Using PET-OMAD-S in UPET 0.3.1, the biaxial strain in the (010) plane is varied until the mean nearest-neighbour distance of MgPbO2 (Amm2) lies within 0.0006 Å of 2.1490 Å. Runs are possible at -1.5, -1, -0.5 and 0 % only, so the answer has to be one of these settings.

Starting at 0 %, the calculation gives 2.1523 Å. So far the result is too high, and because stretching a crystal usually moves its atoms apart, the search moves to -1 %. There the calculation gives 2.1443 Å. A straight line through the last two runs reaches the target at about -0.41 %. The nearest available setting is -0.5 %, which gives 2.1488 Å. That result lies close enough to 2.1490 Å, so no further run is needed.